The runs below search 12 crystals of two elements for one whose minimum direct gap is 3.19 eV, allowing 0.20 eV either way. Each run covers one candidate and uses LDA in the unnamed plane-wave code. The table below lists the shortest interatomic distance of each candidate, taken from earlier calculations.

```
candidate           shortest distance (Å)
SiO2 (P3_221)                       1.607
InP (zinc blende)                   2.523
ZnS (wurtzite)                      2.293
BN (wurtzite)                       1.548
BeTe (zinc blende)                  2.405
Ga2O3 (corundum)                    1.911
YN (rock salt)                      2.410
SiC (zinc blende)                   1.874
BP (zinc blende)                    1.944
SiC (P6_3mc)                        1.871
MgSe (rock salt)                    2.696
CdTe (zinc blende)                  2.775
```

Within crystals of two elements, previous results show an opposite trend between the two properties: as the shortest interatomic distance increases, the minimum direct gap mostly decreases. The next candidate is chosen with this in mind.

1. The first candidate is MgSe, and its minimum direct gap comes out as 2.60 eV.
2. Too low, so the next choice is InP, whose shortest interatomic distance is smaller (2.523 Å). The result is 0.58 eV.
3. Contrary to the rule of thumb, InP moved the result away from the target. The shortest interatomic distance alone does not decide the outcome, and the search goes on. To bring the result up, the search picks a crystal with a smaller shortest interatomic distance: Ga2O3 (1.911 Å). It gives 3.31 eV.

This crystal meets the target of 3.19 eV, which ends the search.